We seek, among 10 crystals that contain oxygen, one whose minimum direct gap is 3.2 eV within 0.2 eV, calculating the minimum direct gap of one candidate at a time with PBEsol+D3(BJ) in Quantum ESPRESSO. The crystal structures were relaxed beforehand with PBEsol. Already available for all candidates is the mean atomic mass:

| candidate | mean atomic mass (u) |
|---|---|
| CaCO3 (R-3c) | 20.0 |
| SiO2 (rutile) | 20.0 |
| SiO2 (I4_1/amd) | 20.0 |
| SiO2 (C222_1) | 20.0 |
| GeO2 (P4_12_12) | 34.9 |
| NaInO2 (R-3m) | 42.5 |
| CsAgO (I4/mmm) | 85.6 |
| CsLaAu4O8 (I-4) | 84.8 |
| CaCdC2O6 (R-3) | 27.3 |
| SiGeO4 (P2_1/c) | 27.5 |

Trend for crystals that contain oxygen from earlier results: higher mean atomic mass, mostly smaller minimum direct gap. The candidates are chosen accordingly.

1. Run 1, NaInO2: 2.1 eV.
2. The result falls short of the target. Next: CaCdC2O6, whose mean atomic mass is lower (27.3 u). Result: 4.3 eV.
3. A straight line through the last two results puts the target at a mean atomic mass of about 34.9 u. Nearest among those left: GeO2 (34.9 u), which gives 3.2 eV.

The target is 3.2 eV, and this crystal meets it. Total: three runs.